**Share of Cl replaced by Br and the mean nearest-neighbour distance of ZrHfCl8 (P2)**

At which share of Cl replaced by Br does the mean nearest-neighbour distance of ZrHfCl8 (P2) reach 2.54 Å, within 0.01 Å? Calculations with PBE+D3(BJ) in VASP answer this. We can compute results at 0, 25, 50, 75 and 100 %, and at no other setting.

The first run, at 0 %, gives 2.39 Å. The search started from an extreme setting. That run gave a value that was too low. All remaining settings therefore lie on one side. The next choice was 50 %, which gave 2.47 Å. By a linear estimate from the last two runs, the target lies near 94 %. The closest setting is 100 %. Its result is 2.54 Å. The value falls within the tolerance. The search took three runs in all.

The table below lists all runs in the order they were made.

| share replaced (%) | mean nearest-neighbour distance (Å) |
|---|---|
| 0 | 2.39 |
| 50 | 2.47 |
| 100 | 2.54 |